It is asked at which biaxial strain in the (0001) plane the birefringence of MgGeN2 (R-3m) reaches -0.2280, within 0.0050. The question is answered by calculations with PBEsol in VASP. The settings open to calculation are restricted to -2, -1, 0, +1 and +2 %.

The starting point is 0 %, for which -0.2074 is found. This exceeds the target, but one run alone does not reveal how the value responds to the setting. A second run at -2 % gives -0.1592. From a straight line through the two most recent results, the target is expected at about +0.9 %. At +1 %, the closest setting available, -0.2295 is obtained. The tolerance is thereby met, and no further runs are needed.